The search concerns ScInN2 (R-3m) and asks which biaxial strain in the (0001) plane brings its minimum direct gap to 2.20 eV, within 0.03 eV. The answer is obtained from PBE calculations in VASP 6.6.1. Calculations are available only at -2, -1, 0, +1 and +2 %.

The search begins at 0 %, where the result is 2.29 eV.

The value is higher than the target. To establish which way to proceed, a second calculation is performed at -1 %, which yields 2.35 eV.

The last step moved the value away from the target. The next run is therefore made on the other side, at +2 %, and gives 1.97 eV.

With the target enclosed by the runs at 0 % and +2 %, the next calculation is placed between them, at +1 %. It yields 2.14 eV.

The search ends without a setting that satisfies the tolerance. Settings 0 % and +1 % are neighbours, and the target of 2.20 eV lies between their results. Of these, +1 % comes closest, at 2.14 eV. Interpolating linearly, the target would be reached near +0.6 %.